The aim is to find, among 11 crystals that contain sulfur, one with a minimum direct gap of 1.1 eV, within 0.1 eV. Candidates are calculated one by one with MS2 in GPAW. All calculations use structures previously relaxed with LDA.

Each candidate's mean atomic mass is known in advance and listed below.

| candidate | mean atomic mass (u) |
|---|---|
| NaNbSeS (P-6m2) | 57 |
| HfS2 (Pca2_1) | 81 |
| HfS2 (P4_2/nmc) | 81 |
| Al2GaInS6 (Cm) | 43 |
| NaTaSeS (P-6m2) | 79 |
| Cd2SeS (R3m) | 84 |
| CdPbS2 (P3m1) | 96 |
| Mg2SeS (R3m) | 40 |
| Zn2SeS (R3m) | 60 |
| ZnAlGaS4 (I-4) | 41 |
| ZnAlBiS4 (I-4) | 61 |

The choice draws on earlier results for crystals that contain sulfur: there, a higher mean atomic mass usually comes with a smaller minimum direct gap.

1. Candidate one is Zn2SeS, at 2.0 eV.
2. A higher mean atomic mass should lower the result, so NaTaSeS (79 u) follows and gives 1.1 eV.

This crystal is the one sought, and the search ends.